**Target elastic constant C33 among crystals of three elements**

The question here is which of 9 crystals of three elements has an elastic constant C33 of 76.66 GPa, to within 9.00 GPa. We calculate the elastic constant C33 for one candidate at a time with MACE-MPA-0+D3(BJ) in MACE 0.3.16.

Earlier calculations provide the mean nearest-neighbour distance for every candidate, shown here.

```
candidate,mean nearest-neighbour distance (Å)
Bi4Sb2Se3 (P-3m1),2.9726
La5LuO9 (P3m1),2.3693
LaLuO3 (P-3m1),2.3140
Sn4SeS7 (P3m1),2.5848
Zr2Hf3Se10 (P-3m1),2.6767
Mo4SeS7 (P3m1),2.4192
ScGa3O6 (R3),1.9501
InAgO2 (R-3m),2.1360
GaIn3Te4 (P3m1),2.7447
```

In earlier work on crystals of three elements, the elastic constant C33 has generally been lower where the mean nearest-neighbour distance is larger, so we pick candidates with that in mind.

We start with GaIn3Te4, which gives 31.23 GPa.

This is below the target, so we move to a crystal with a smaller mean nearest-neighbour distance, namely Sn4SeS7 (2.5848 Å), which gives 35.30 GPa.

Since the value is too low, a crystal with a smaller mean nearest-neighbour distance comes next. That is Mo4SeS7, at 2.4192 Å, and it yields 79.11 GPa.

This crystal is the one sought, which ends the search after three runs.